## Finding the pressure that gives Al2BN3 (P3m1) a set minimum direct gap

The task was to find the pressure that brought the minimum direct gap of Al2BN3 (P3m1) to 5.21 eV, within 0.02 eV. Calculations were done with r2SCAN in VASP. Only the settings 0, 2, 4, 6 and 8 GPa were accessible to the calculations.

Starting at 0 GPa, we obtained 5.05 eV. Because the first run, at an extreme setting, already gave a value that was too low, the search could only move in one direction. 2 GPa came next and gave 5.13 eV. From a straight line through the last two points, the target lay at about 4.0 GPa. The run at 4 GPa, the nearest setting, gave 5.22 eV. The value was within the tolerance, which ended the search.